### Tuning the volume per atom of BaZrAl2O6 (R32) by pressure

At which pressure does the volume per atom of BaZrAl2O6 (R32) come to 10.591 Å³, within 0.020 Å³? Calculations with rigid-ion Morse in LAMMPS are used to answer this. The available settings are limited to 0, 2, 4 and 6 GPa.

At 0 GPa, the first calculation gives 10.925 Å³.

So far the result is too high. It is known that pressure lowers the volume per atom. This points to 2 GPa as the next setting, and it gives 10.805 Å³.

The linear estimate from the last two runs is about 5.6 GPa. The closest setting that can be run is 6 GPa, and it gives 10.586 Å³.

This run is within the tolerance. No further settings are tried.